Among 12 crystals of space group Cm, one was sought with a maximum zone-centre phonon frequency without LO shift of 279.31 cm⁻¹, within 20.00 cm⁻¹. The PBEsol calculations, run in the unnamed plane-wave code, took one candidate at a time. Below are the candidates together with their mean nearest-neighbour distance, as found in earlier calculations.

| candidate | mean nearest-neighbour distance (Å) |
|---|---|
| CaMg2ZnCd2S6 | 2.435 |
| AlIn5Sb4As2 | 2.661 |
| AlIn3N4 | 2.021 |
| Ti3VO8 | 1.836 |
| HfSnO4 | 1.990 |
| Si3Sn | 2.420 |
| Al2Ga3InSb6 | 2.663 |
| Li2MgSiSe3S | 2.300 |
| Mg2PbTe2Se | 2.726 |
| Al2SiGeO7 | 1.704 |
| Sc2GaIn2N5 | 2.200 |
| SiGeSnN4 | 1.903 |

Earlier results for crystals of space group Cm showed that those with a larger mean nearest-neighbour distance mostly had a lower maximum zone-centre phonon frequency without LO shift, and this guided the choice.

1. Sc2GaIn2N5 was calculated first. Its maximum zone-centre phonon frequency without LO shift came to 591.08 cm⁻¹.
2. With the result too high, the next pick was AlIn5Sb4As2, whose mean nearest-neighbour distance was larger at 2.661 Å. It gave 301.35 cm⁻¹.
3. The last two points, on a straight line, placed the target at a mean nearest-neighbour distance of about 2.696 Å. Among those left, Mg2PbTe2Se with 2.726 Å came closest. Its result was 282.12 cm⁻¹.

This crystal met the target, and the search ended there.